### On the pressure at which Ba2Zr3PbO9 (P4/mmm) attains a prescribed lattice parameter a

To find the pressure that brings the lattice parameter a of Ba2Zr3PbO9 (P4/mmm) to 4.147 Å within 0.004 Å, a series of PET-MAD-S 1.6 calculations was run in UPET 0.3.1. Calculations are, however, available only at 0, 2.5, 5, 7.5 and 10 GPa, so the answer must be drawn from these settings alone.

The calculation at 0 GPa returns 4.188 Å. 2.5 GPa is the setting taken next. The reasoning is straightforward: the value is at present too high, and pressure usually shortens the lattice parameters. At 2.5 GPa the calculation gives 4.167 Å. A linear estimate from the last two points places the target near 4.9 GPa, so the next run is at 5 GPa, the closest setting available. It gives 4.147 Å. This falls within the tolerance, and the search concludes after three runs.